Selecting among crystals of three elements by minimum direct gap

Calculations with VASP at the G0W0@PBE level are applied to 12 crystals of three elements, one at a time, to find a crystal whose minimum direct gap is 5.9 eV within 0.2 eV. Structural relaxation preceded the calculations and was performed with PBEsol. Listed below is the known mean atomic mass of each candidate crystal.

```
candidate	mean atomic mass (u)
CsSbF6 (R-3)	46.08
CdZnS2 (P6_3mc)	60.48
LaTaO4 (I-4m2)	63.98
RbHO (P2_1/m)	34.16
Tl3SbS3 (R3m)	118.73
SrNb2O6 (P4/mmm)	41.05
NaHO (Cmcm)	13.33
InAlSb2 (R3m)	96.33
AlB3N4 (P3m1)	14.43
Al2BAs3 (I-4m2)	48.26
MgZnO2 (P4mm)	30.42
GaCuO2 (R-3m)	41.32
```

Earlier results for crystals of three elements show that those with a higher mean atomic mass mostly have a smaller minimum direct gap, and this trend guided the choice of candidates.

InAlSb2 is taken as the first candidate and yields 1.1 eV. Since the target is undershot, the next candidate is SrNb2O6, whose mean atomic mass is lower at 41.05 u, and it returns 3.3 eV. As the result falls short of the target, the search turns to a crystal with a lower mean atomic mass, namely NaHO (13.33 u), and obtains 5.9 eV. The crystal thus satisfies the requirement, and the search concluded after three runs.